For Na2LiF3 (P-3m1), the volume per atom is to reach 11.238 Å³, within 0.030 Å³. The biaxial strain in the (0001) plane needed for this is found with PBE calculations in VASP. The calculations cover only the settings -2, -1, 0, +1 and +2 %.

Starting at 0 %, the value is 11.389 Å³. The result so far is too high. Since stretching a crystal usually gives it more volume, the next setting is −2 %. It gives 11.063 Å³.

By a linear estimate from the last two runs, the target lies at about −0.9 %. The next run is at −1 %, the closest setting. It gives 11.226 Å³. This is within the tolerance. The search ends here.

The table that follows summarises the runs. Their order is the order of calculation.

```
strain (%),volume per atom (Å³)
0,11.389
-2,11.063
-1,11.226
```